Among 9 crystals of two elements, we look for one with a density of 7.75 g/cm³, within 0.30 g/cm³. The density is calculated with PBE using the unnamed code, for one candidate after another. We start from the mean atomic mass, which is known for all candidates. It is listed here:

| candidate | mean atomic mass (u) |
|---|---|
| Zr5Cl (P-6m2) | 82 |
| Ta2Mo (Immm) | 153 |
| AuAs3 (I4/mmm) | 105 |
| FeSi3 (P6_3/mmc) | 35 |
| MgO (P4mm) | 20 |
| B3N (P-4m2) | 12 |
| Ta2N (P6/mmm) | 125 |
| Si3S (Cu3Au type) | 29 |
| Sc3Si2 (R-3c) | 38 |

Among crystals of two elements, earlier results show a general pattern: where the mean atomic mass is higher, the density is mostly higher as well. This helps guide the search.

We begin with Ta2N. Its density comes out as 11.47 g/cm³.

Too high. Zr5Cl, with a lower mean atomic mass of 82 u, comes next. It yields 6.21 g/cm³.

A straight line through the last two results puts the target at a mean atomic mass of about 95 u. Of the remaining candidates, AuAs3 comes nearest, with 105 u, and gives 8.91 g/cm³.

After three runs, it is worth taking stock. The rule behind the search, together with the values computed so far, places the wanted mean atomic mass between 82 u and 105 u. None of the candidates left to try has a value in that interval, so the search stops at this point. Of the crystals computed, AuAs3 came closest, at 8.91 g/cm³.